At which biaxial strain in the (001) plane does the density of BaTiO3 (Amm2) come to 5.84 g/cm³, within 0.02 g/cm³? This is determined with PET-MAD-S 1.6 in UPET 0.3.1. No settings other than -2.4, -1.2, 0, +1.2 and +2.4 % were considered in the runs.

At 0 %, the first run yields 5.95 g/cm³.

So far the value is too high. +1.2 % is tried next, since stretching a crystal usually lowers its density. It gives 5.84 g/cm³. The target of 5.84 g/cm³ is met within the tolerance, and the search is stopped.